The aim was a magnetocrystalline anisotropy energy of −0.063 meV/atom for FeNiPd2 (P4/mmm), within 0.002 meV/atom, by varying the biaxial strain in the (001) plane. Calculations used LDA in GPAW 26.7.0. The structures used here had been relaxed with PBEsol. Only -1, 0, +1 and +2 % are available as settings for the runs.

Starting at 0 %, we obtain −0.052 meV/atom.

This is too high. To find the direction, we made a second run at +1 %, which gives −0.064 meV/atom.

The target was −0.063 meV/atom, and this result is within the tolerance. The search ended after two runs.